### Matching a desired minimum direct gap within crystals of space group Cmc2_1

To find which of 9 crystals of space group Cmc2_1 has a minimum direct gap of 0.9 eV within 0.2 eV, calculations with LAK in VASP 6.6.1 were carried out candidate by candidate. The structures used had been relaxed beforehand with r2SCAN. Each candidate's mean atomic mass, known beforehand, is shown below.

| candidate | mean atomic mass (u) |
|---|---|
| Cs2Te3 | 129.72 |
| Zn2CdS3 | 56.56 |
| Mg3Zr2O7 | 30.61 |
| Zn2CdTe3 | 104.33 |
| Zn2CdO3 | 48.53 |
| Li2GeO3 | 22.42 |
| Mg3Hf2O7 | 45.16 |
| Mg3Ti2O7 | 23.39 |
| Zn2CdSe3 | 80.01 |

Among crystals of space group Cmc2_1, a higher mean atomic mass has been found in earlier results to go mostly with a smaller minimum direct gap, and the choice of candidates was guided accordingly. For Mg3Zr2O7, the first candidate, the calculation gave 5.1 eV. The target having been exceeded, Cs2Te3 was chosen for its higher mean atomic mass of 129.72 u. Its calculation gave 1.0 eV. With this, the sought crystal was found after two runs in total.